**Dependence of the volume per atom of NiOs3Sb3As5 (Pm) on biaxial strain in the (001) plane**

Calculations with PET-OMat-S in UPET were used to establish at which biaxial strain in the (001) plane the volume per atom of NiOs3Sb3As5 (Pm) comes to 18.133 Å³, with a tolerance of 0.040 Å³. Runs can be carried out at -3, -2, -1 and 0 % and at no other settings.

Starting at 0 % gave 18.953 Å³. As the result is too high and stretching a crystal usually gives it more volume, the search was moved accordingly. With -2 %, 18.411 Å³ was obtained. A linear estimate from the last two results places the target near -3.0 %. The closest available setting is -3 %, which gave 18.150 Å³. The target of 18.133 Å³ is thereby met within the tolerance, and the search was stopped.

For reference, the runs described above are tabulated below in order of execution.

```json
[
  {"strain (%)": 0, "volume per atom (Å³)": 18.953},
  {"strain (%)": -2, "volume per atom (Å³)": 18.411},
  {"strain (%)": -3, "volume per atom (Å³)": 18.150}
]
```